For WTe2 (single layer), at which biaxial strain in its plane does the mean nearest-neighbour distance come to 2.744 Å within 0.001 Å? This is settled by CHGNet 0.3.0 calculations in the chgnet package. The set-up allows -0.8, 0, +0.8 and +1.6 % only, so any answer has to come from one of these.

A first calculation at 0 % comes out at 2.738 Å. Current result too low. Physically, stretching a crystal usually moves its atoms apart. That points towards +0.8 %, which returns 2.743 Å. That is within the tolerance of the target, so the search stops here after two runs.